Which of 13 crystals that contain palladium has a basal-plane product of resistivity and mean free path of 4.0 ×10⁻¹⁶ Ω m², within 0.4 ×10⁻¹⁶ Ω m²? To answer this, the basal-plane product of resistivity and mean free path is calculated candidate by candidate at the PBEsol level using Quantum ESPRESSO.

The table below gives the Fermi velocity of each candidate, taken from previous calculations.

| candidate | mean Fermi velocity (×10⁵ m/s) |
|---|---|
| Hf2Pd (I4/mmm) | 4.90 |
| LiPd (WC type) | 7.51 |
| Pd2Si (antifluorite) | 5.61 |
| CoPd (WC type) | 3.42 |
| Co3Pd (P4/mmm) | 3.09 |
| PdSiGe (I-4m2) | 7.42 |
| PdPtGe (I-4m2) | 9.76 |
| PdPt (R-3m) | 3.49 |
| Ti2Pd (I4/mmm) | 4.24 |
| CoPd (P4/mmm) | 3.33 |
| PdRu (P4/nmm) | 4.63 |
| HgPd (P4/mmm) | 9.82 |
| CdPd (WC type) | 7.77 |

In the case of crystals that contain palladium, earlier work shows that a higher Fermi velocity is largely associated with a larger basal-plane product of resistivity and mean free path, and the search is steered accordingly.

For the first candidate, PdSiGe, the calculated basal-plane product of resistivity and mean free path is 8.5 ×10⁻¹⁶ Ω m². The result is above the target, so PdRu, with a lower Fermi velocity of 4.63 ×10⁵ m/s, is calculated next and gives 4.2 ×10⁻¹⁶ Ω m². As this matches the target within the tolerance, the crystal sought has been found and the search terminates.